Finding the share of Cd replaced by Mg that gives ZnCd2S3 (I-4m2) the wanted volume per atom

The question addressed here is at which share of Cd replaced by Mg the volume per atom of ZnCd2S3 (I-4m2) reaches 22.03 Å³, within 0.07 Å³, and calculations with VASP 6.6.1 at the PBEsol level are used to answer it. It should be kept in mind that the available settings are limited to 0, 25, 50, 75 and 100 %.

Starting at 75 %, one obtains 21.72 Å³. The result falls short of the target, but one run alone does not reveal which way to move, so a further calculation at 50 % follows and gives 22.06 Å³. As this result falls within the tolerance around the target of 22.03 Å³, the search stopped at this point.